The aim is to find the share of Ga replaced by Al that brings the density of Ga2O3 (R-3c) to 5.735 g/cm³, within 0.100 g/cm³. We answer this with SevenNet-l3i5+D3(BJ) in SevenNet. The available settings are limited to 0, 25, 50, 75 and 100 %.

A first run at 50 % gives a value of 5.219 g/cm³. The value falls short of the target. To find the direction, we run a second calculation at 25 %, which gives 5.778 g/cm³. This lies within the tolerance of the target, and the search ends here. By interpolation, the value would equal 5.735 g/cm³ at approximately 26.9 %.